In this exercise, we look for the pressure at which Al2NiRh (P4/mmm) has a volume per atom of 12.46 Å³, to within 0.02 Å³. The calculations use PBE in VASP 6.6.1. The settings you can choose from are 0, 1.5, 3, 4.5 and 6 GPa, and nothing in between can be run.

The first run, at 0 GPa, gives 12.86 Å³. We move to 1.5 GPa, since the value so far is too high and pressure lowers the volume per atom. This run gives 12.75 Å³.

A straight line through the last two runs reaches the target at about 5.5 GPa. The nearest available setting is 6 GPa, which gives 12.45 Å³. The result is within the tolerance, and the search is finished after three runs.

The table gives the complete set of runs described above, from first to last.

<table>
<tr><th>pressure (GPa)</th><th>volume per atom (Å³)</th></tr>
<tr><td>0</td><td>12.86</td></tr>
<tr><td>1.5</td><td>12.75</td></tr>
<tr><td>6</td><td>12.45</td></tr>
</table>